The question here is the biaxial strain in the (001) plane at which Ba2NbSnO6 (P4/mmm) attains a mean nearest-neighbour distance of 2.2598 Å, within 0.0010 Å, and it is answered by calculations with MACE-MPA-0 in MACE 0.3.16. Runs could be performed at -1.5, -0.75, 0, +0.75 and +1.5 % and at no other settings.

Starting at 0 %, the value obtained is 2.2515 Å.

The value so far was too low. Since stretching a crystal usually moves its atoms apart, the next run moved to +1.5 %, which gave 2.2618 Å.

Next comes +0.75 %, between 0 % and +1.5 %, whose results enclose the target. It gives 2.2564 Å.

In the end, none of the available settings is suitable. The target of 2.2598 Å sits between the results of +0.75 % and +1.5 %, neither of which is close enough. The best available is +1.5 %, at 2.2618 Å, while linear interpolation points to about +1.22 %.

In the table that follows, the runs discussed above are given in chronological order.

| strain (%) | mean nearest-neighbour distance (Å) |
|---|---|
| 0 | 2.2515 |
| 1.5 | 2.2618 |
| 0.75 | 2.2564 |